This section searches 15 crystals that contain niobium for one with an elastic constant C11 of 418.41 GPa, to within 10.00 GPa. Candidates are calculated one at a time with PET-OMat-S in UPET.

The following table collects the formation energy of every candidate, taken from earlier calculations.

```json
[
  {"candidate": "HfTaNbC3 (I4mm)", "formation energy (eV/atom)": -0.7400},
  {"candidate": "Nb2W2CN (P4mm)", "formation energy (eV/atom)": -0.4768},
  {"candidate": "HfNbW2C3 (R3m)", "formation energy (eV/atom)": -0.3629},
  {"candidate": "Nb5W2 (I4/mmm)", "formation energy (eV/atom)": -0.0091},
  {"candidate": "NbCo2Ru (P4/mmm)", "formation energy (eV/atom)": -0.1325},
  {"candidate": "TiTa4NbC6 (P3m1)", "formation energy (eV/atom)": -0.6764},
  {"candidate": "TiNbAl2Co4 (R-3m)", "formation energy (eV/atom)": -0.5242},
  {"candidate": "ZrNb3Mo2C3 (P3m1)", "formation energy (eV/atom)": -0.3958},
  {"candidate": "Ta3Nb2VN6 (P-6)", "formation energy (eV/atom)": -1.0741},
  {"candidate": "TiNbAl2Co4 (P-4m2)", "formation energy (eV/atom)": -0.2972},
  {"candidate": "Ta2NbP3 (P-3m1)", "formation energy (eV/atom)": -0.4720},
  {"candidate": "HfTaNb2N4 (P-6m2)", "formation energy (eV/atom)": -1.2535},
  {"candidate": "Nb3Ir (Pm-3n)", "formation energy (eV/atom)": -0.4410},
  {"candidate": "ZrNb2CN2 (I4/mmm)", "formation energy (eV/atom)": -0.9978},
  {"candidate": "Nb2Cr2CN (P4mm)", "formation energy (eV/atom)": -0.4944}
]
```

The choice was guided by a trend seen in earlier results for crystals that contain niobium, namely that a higher formation energy mostly comes with a lower elastic constant C11.

The first calculation is made for HfTaNb2N4 and gives 536.72 GPa. This is too high, so a crystal with a higher formation energy is tried next: ZrNb2CN2, whose formation energy is -0.9978 eV/atom. It gives 441.69 GPa. Since the result lies above the target, the next candidate should have a higher formation energy. This is HfTaNbC3, with -0.7400 eV/atom, and its calculation gives 505.73 GPa. The calculation for HfTaNbC3 departs from the expected trend and moves away from the target. This indicates that other factors besides the formation energy play a part. The search continues with the remaining candidates. With the result too high, Nb3Ir is chosen next for its higher formation energy of -0.4410 eV/atom. It gives 422.62 GPa. This crystal therefore meets the target of 418.41 GPa, and no further candidates need to be examined.